**A screen of crystals that contain zirconium by Debye temperature**

In this part we want to find which of 15 crystals that contain zirconium has a Debye temperature of 502.75 K, within 10.00 K. The Debye temperature is calculated for one candidate at a time with MACE-MPA-0 in MACE.

The table below lists the mean atomic mass of each candidate, which we already know.

| candidate | structure | mean atomic mass (u) |
|---|---|---|
| ZrTaAlC | P3m1 | 78 |
| Zr4Nb2N3 | C2/m | 66 |
| Sc2ZrAs2SeS | Pmmm | 63 |
| ZrHfSi2Ge2 | C2 | 79 |
| Ba2ZrHfAg4O8 | P-1 | 69 |
| Zr2TiN3 | P-3m1 | 45 |
| ZrHfNbN3 | Imm2 | 67 |
| CaZrSb2 | R-3m | 94 |
| Zr2HfTi3N6 | Cm | 49 |
| Zr3HfO8 | P2 | 48 |
| ZrNiPtSi2 | I-4m2 | 80 |
| BaSrZrTiO6 | Pmm2 | 46 |
| Zr2Hf2N3 | R3m | 83 |
| Zr2Al12WMo | Pmmm | 49 |
| Zr3Si3N8 | C2 | 34 |

Previous results for crystals that contain zirconium suggest that the mean atomic mass and the Debye temperature tend to move in opposite directions: a higher mean atomic mass mostly means a lower Debye temperature. We let this guide our choice.

1. The first candidate is ZrNiPtSi2, and its Debye temperature comes out as 390.74 K.
2. That falls short of the target. Moving to a lower mean atomic mass, we tried Sc2ZrAs2SeS at 63 u, which gives 369.92 K.
3. This goes against the rule of thumb: Sc2ZrAs2SeS takes us further from the target. Clearly the mean atomic mass does not decide everything, so we continued. Since the result is below the target, we pick a crystal with a lower mean atomic mass, namely BaSrZrTiO6 (46 u). It gives 498.88 K.

This matches 502.75 K within the tolerance, so the search is over.